This search uses r2SCAN in the unnamed plane-wave code to find out at which biaxial strain in the (001) plane the in-plane stress of LiAl (Fd-3m) comes to 1.31 GPa, within 0.20 GPa. Runs can be done only at -2, -1, +1 and +2 %, and at no other settings.

At +1 %, the first result is 0.72 GPa.

So far the result is too low, and more stretching needs more tensile stress. That points to +2 %, and the run there gives 1.43 GPa.

That is within tolerance of the target, so the search stops here after two runs.